### Finding the biaxial strain in the (001) plane for a target mean nearest-neighbour distance in ZrO2 (P2_1/c)

For ZrO2 (P2_1/c), the biaxial strain in the (001) plane is varied until the mean nearest-neighbour distance reaches 2.109 Å, within 0.005 Å. Each value comes from PET-MAD-S 1.6 in UPET 0.3.1. Settings available for runs: -3, -1.5, 0, +1.5 and +3 %. Intermediate values are not covered.

The search begins at 0 %, with a result of 2.086 Å.
The current result is too low, and stretching a crystal usually moves its atoms apart. The search therefore moves to +3 % and obtains 2.134 Å.
A straight line through the last two runs reaches the target at about +1.4 %. The nearest available setting is +1.5 %, which gives 2.111 Å.
With this result inside the tolerance, the search is complete.